**Biaxial strain in the (001) plane needed for a target mean nearest-neighbour distance in MgZnAl4O8 (F-43m)**

At which biaxial strain in the (001) plane does the mean nearest-neighbour distance of MgZnAl4O8 (F-43m) reach 1.9321 Å, within 0.0010 Å? Calculations with PBE in VASP answer this. Values are available at 0, +1.2, +2.4 and +3.6 %. Other settings have no entries.

At 0 %, the first run gives 1.9389 Å. The first run used a setting at one end of the range. Its result was too high. Only settings on one side are left. The next run uses +2.4 % and gives 1.9261 Å. Drawing a straight line through the last two results puts the target near +1.3 %. The closest setting we can use is +1.2 %. The result is 1.9323 Å. This is close enough to 1.9321 Å. The search is complete.